Choice of thickness of a film with (110) faces for a set minimum direct gap of MgO (rock salt)

Which thickness of a film with (110) faces gives MgO (rock salt) a minimum direct gap of 2.117 eV? The tolerance is 0.006 eV. Runs with PBE in VASP settle this. Only the settings 4.5, 10.5, 16.5 and 22.5 Å are available for runs.

At 10.5 Å the result is 2.014 eV. This falls short of the target. A second setting is tried to see the trend. At 4.5 Å the result is 1.217 eV.

The value moved away from the target. A run at 16.5 Å, on the other side, is made next. Its result is 2.099 eV. The last step went the right way but not far enough. The next run is further on, at 22.5 Å. It gives 2.115 eV. The tolerance is met. The search is complete after four runs.

Every run is listed in the table that follows. The rows keep the order in which the runs were made.

```
thickness (Å),minimum direct gap (eV)
10.5,2.014
4.5,1.217
16.5,2.099
22.5,2.115
```